GaN (wurtzite): density against biaxial strain in the (0001) plane

Which biaxial strain in the (0001) plane gives GaN (wurtzite) a density of 5.866 g/cm³, within 0.010 g/cm³? This is found by calculation, with Tersoff in LAMMPS 22 Jul 2025. The choice is restricted to 0, +1, +2 and +3 %.

The search begins at 0 %, which gives 6.109 g/cm³. +1 % is tried next because the value so far is too high and stretching a crystal usually lowers its density. The result is 6.027 g/cm³.

Drawing a straight line through the last two results puts the target near +3.0 %. At +3 %, the nearest available, the value is 5.865 g/cm³. That meets the target of 5.866 g/cm³ within the tolerance, so no further runs are needed.